We searched 11 crystals that contain potassium for a band gap of 2.3 eV (within 0.1 eV). The band gap of each candidate was computed in turn with PBEsol+D3 in SIESTA 5.4.2. The geometries used throughout were relaxed beforehand with r2SCAN, a different method from the one used for the properties. We start from the mean atomic mass, known in advance for all candidates:

| candidate | structure | mean atomic mass (u) |
|---|---|---|
| KBrO3 | R3m | 33.40 |
| K2SnCl6 | Fm-3m | 45.51 |
| KH2N | P4_2/ncm | 13.78 |
| RbKLiInCl6 | F-43m | 45.90 |
| K2SeBr6 | Fm-3m | 70.73 |
| RbKInAgCl6 | F-43m | 56.00 |
| RbKNaInCl6 | F-43m | 47.51 |
| K2CaC2O6 | R-3m | 21.66 |
| RbKInCuCl6 | F-43m | 51.56 |
| K2SnBr6 | Fm-3m | 75.15 |
| K2TeBr6 | Fm-3m | 76.14 |

For crystals that contain potassium, earlier results indicate that the band gap is mostly smaller where the mean atomic mass is higher. We rely on this when choosing candidates.

1. The first candidate is K2SeBr6, with a band gap of 1.5 eV.
2. Since the value is too low, the next candidate should have a lower mean atomic mass. We chose RbKInAgCl6, with 56.00 u, and found 0.9 eV.
3. The result for RbKInAgCl6 moved away from the target, against the rule of thumb, so the mean atomic mass is not all that matters here. We continue the search. To bring the result up, we pick a crystal with a lower mean atomic mass, namely K2CaC2O6 (21.66 u), and obtain 4.4 eV.
4. The last two results, joined by a straight line, suggest a mean atomic mass of about 42.26 u. Among the remaining crystals, K2SnCl6 with 45.51 u is closest. Its result is 2.3 eV.

This is close enough to 2.3 eV to satisfy the tolerance, and we take this crystal as the result.